Screening crystals of three elements for a target shear modulus

Which crystal should we pick? The candidates are 13 crystals of three elements. The goal is a shear modulus of 94 GPa, within 3 GPa. We compute the shear modulus of each candidate separately, with PET-OMat-S in UPET 0.3.1.

Before we start, here is the mean nearest-neighbour distance of each candidate, taken from earlier calculations.

| candidate | mean nearest-neighbour distance (Å) |
|---|---|
| WMoC (I4_1md) | 2.0645 |
| Al3CuPt (P3m1) | 2.4941 |
| Fe2CoPd (P-6m2) | 2.5213 |
| Co2NiMo (Pmm2) | 2.4657 |
| HfGaAu (half-Heusler) | 2.7126 |
| SrCa2As2 (P-3m1) | 3.0077 |
| ZnRuB4 (Pmm2) | 1.8974 |
| LaVZn2 (P4/mmm) | 2.8085 |
| Mn2FeSn (Heusler) | 2.6638 |
| AlGaSe3 (C2/m) | 2.4663 |
| W2Mo4Si3 (C2) | 2.4085 |
| Nb3MoO8 (Cmmm) | 2.0512 |
| NiCu3Pt2 (P-3m1) | 2.5841 |

Here a rule from crystals of three elements helps. As the mean nearest-neighbour distance goes up, the shear modulus mostly goes down in these crystals. We choose accordingly. Our first calculation is for WMoC. It gives 158 GPa. Too high, so the next pick has a larger mean nearest-neighbour distance. That is NiCu3Pt2, at 2.5841 Å, and it comes out at 74 GPa. Fit a straight line to the last two points. The target falls at a mean nearest-neighbour distance of roughly 2.4604 Å. We pick Co2NiMo (2.4657 Å), the nearest one left. We get 94 GPa. So this is the crystal that matches the target of 94 GPa. The search ends.